The search covers 14 crystals that contain titanium, looking for a formation energy of -0.9794 eV/atom with a tolerance of 0.0900 eV/atom. Each candidate is calculated separately with r2SCAN in VASP. The search can draw on the mean atomic mass, which is known for every candidate:

| candidate | mean atomic mass (u) |
|---|---|
| ZrHfTiRuN4 (P2/m) | 59.33 |
| TiNbAl12W2 (Pmmm) | 52.01 |
| ZrTiSnPb3O9 (Pm) | 68.23 |
| TiNiO3 (R-3) | 30.91 |
| Zr3TiS8 (Pmm2) | 48.17 |
| TiTaSi (Ima2) | 85.63 |
| HfTiSn2O8 (Imm2) | 49.31 |
| SrCaTiSnO6 (Pmmm) | 39.03 |
| Hf4TiC5 (Immm) | 82.19 |
| ZrTiMo2Si4 (Pm) | 55.42 |
| Ti5NbC2N2 (C2) | 38.43 |
| TiNb2Mo3N6 (P3m1) | 50.46 |
| TiAu2 (I4/mmm) | 147.27 |
| TiPdSiGe (Pmn2_1) | 63.75 |

The choice is guided by earlier results for crystals that contain titanium: in these, a higher mean atomic mass mostly comes with a higher formation energy. The first candidate is ZrTiMo2Si4, with a formation energy of -0.4925 eV/atom. This is too high, so a crystal with a lower mean atomic mass is next: SrCaTiSnO6, with 39.03 u. It gives -2.9330 eV/atom. A straight line through the last two results puts the target at a mean atomic mass of about 52.15 u. Of the remaining candidates, TiNbAl12W2 comes nearest with 52.01 u and gives -0.3267 eV/atom. Following a straight line through the two latest results, the target lies at a mean atomic mass near 48.76 u, so HfTiSn2O8 (49.31 u), the nearest remaining candidate, is tried and gives -2.7241 eV/atom. The value is too low, which points to a higher mean atomic mass. The next candidate, TiNb2Mo3N6 at 50.46 u, gives -0.9357 eV/atom. This is the crystal that matches -0.9794 eV/atom, found after five runs.